**Screening of crystals that contain scandium for a target minimum direct gap**

The 11 candidates are crystals that contain scandium, and the aim is a minimum direct gap of 6.375 eV within 0.200 eV. Calculations use HSE06 in the unnamed code, one candidate per run.

Values of mean nearest-neighbour distance from earlier calculations are given for each candidate in the table below.

| candidate | mean nearest-neighbour distance (Å) |
|---|---|
| ScAlGa2O6 (C2/m) | 1.8501 |
| SrSc2ZrO6 (P4/mmm) | 2.1240 |
| La2ScInO6 (P2_1/c) | 2.1703 |
| Y2ScAlO6 (C2/m) | 1.9826 |
| ScGaB2O6 (R-3) | 1.5111 |
| LiScRhSb (F-43m) | 2.7636 |
| SrSc2TiO6 (P4/mmm) | 2.1151 |
| SrSc2HfO6 (P4/mmm) | 2.1208 |
| La2ScAlO6 (C2/m) | 2.0235 |
| ScGa3C3 (P6_3/mmc) | 2.0873 |
| La2ScGaO6 (C2/m) | 2.0703 |

Among crystals that contain scandium, a larger mean nearest-neighbour distance has mostly gone with a smaller minimum direct gap in earlier results. The choice is guided by this.

1. A first calculation, for SrSc2TiO6, gives 1.178 eV.
2. Too low. Next comes ScGaB2O6, whose mean nearest-neighbour distance is smaller (1.5111 Å). Result: 6.673 eV.
3. The value lies above the target. A larger mean nearest-neighbour distance is therefore sought, and ScAlGa2O6, at 1.8501 Å, gives 3.610 eV.

No crystal was found after three runs. A mean nearest-neighbour distance between 1.5111 Å and 1.8501 Å is indicated by the results and by the rule that guided the search. No untried candidate lies in this interval. The nearest value obtained was 6.673 eV, for ScGaB2O6.